Among 14 crystals that contain platinum, we want one whose band gap comes to 3.9 eV, within 0.1 eV. The calculations use PBE0@PBE in GPAW 26.7.0, one candidate at a time. The crystal structures themselves come from an earlier relaxation with PBE, a separate method. For every candidate, the mean atomic mass is known in advance:

```
candidate      structure  mean atomic mass (u)
SrCaPt3O8            R3m                 64.69
Sr2Pt3O8            R-3m                 68.34
CaZnPt3O8            R3m                 62.98
Na4PdPtF12          R-3m                 34.52
CaMgPt3O8            R3m                 59.82
K4PdPtF12           R-3m                 38.10
PtS             P4_2/mmc                113.57
HfPtSi      half-Heusler                133.89
Ca2Pt3O8            R-3m                 61.03
Cs2PtI3Cl3           R3m                105.33
Cs4PdPtF12          R-3m                 58.95
Rb4PdPtF12          R-3m                 48.41
Pt3PO4F3              R3                 67.02
Li4PdPtF12          R-3m                 30.96
```

To choose well, we use what earlier results show for crystals that contain platinum, namely that a higher mean atomic mass mostly comes with a smaller band gap.

1. Our first candidate, SrCaPt3O8, gives 3.2 eV.
2. Since the result is too low, the next candidate should have a lower mean atomic mass. We take K4PdPtF12 (38.10 u) and get 4.5 eV.
3. Following a straight line through the two latest results, we want a mean atomic mass near 50.37 u. Rb4PdPtF12, with 48.41 u, is the closest one left. It gives 4.6 eV.
4. Rb4PdPtF12 moved us away from the target, which the rule of thumb did not predict. This shows that the mean atomic mass is only part of the story. We continue the search. To bring the value down, we go to a crystal with a higher mean atomic mass: Ca2Pt3O8, at 61.03 u. This gives 3.5 eV.
5. The linear estimate from the last two results is a mean atomic mass of about 56.44 u. Among those left, Cs4PdPtF12 is nearest at 58.95 u, and its result is 4.6 eV.
6. Since the result is too high, the next candidate should have a higher mean atomic mass. We take CaMgPt3O8 (59.82 u) and get 3.9 eV.

This is the one we were after, with the target of 3.9 eV met, and the search ends after six runs.